Which of 8 crystals with the cubic perovskite structure has a longitudinal speed of sound of 8.224 km/s, to within 0.200 km/s? Candidates are calculated one after another with PET-MAD-S 1.6+D3(BJ) in UPET 0.3.1.

Previous calculations give the following values of the mean nearest-neighbour distance for the candidates.

| candidate | mean nearest-neighbour distance (Å) |
|---|---|
| RbCaF3 | 2.399 |
| CsSnI3 | 3.341 |
| SrTiO3 | 2.108 |
| SrHfO3 | 2.222 |
| SrZrO3 | 2.237 |
| CsSnCl3 | 2.997 |
| CsSnBr3 | 3.134 |
| NaCdF3 | 2.344 |

Previous results for crystals with the cubic perovskite structure suggest that the longitudinal speed of sound is mostly lower when the mean nearest-neighbour distance is larger, and the candidates are chosen accordingly.

1. The first candidate is NaCdF3, whose longitudinal speed of sound comes out as 4.986 km/s.
2. This lies below the target. With its smaller mean nearest-neighbour distance of 2.108 Å, SrTiO3 is calculated next and gives 8.089 km/s.

This lies within the tolerance around the target of 8.224 km/s, so this crystal is the one sought. The search required two runs.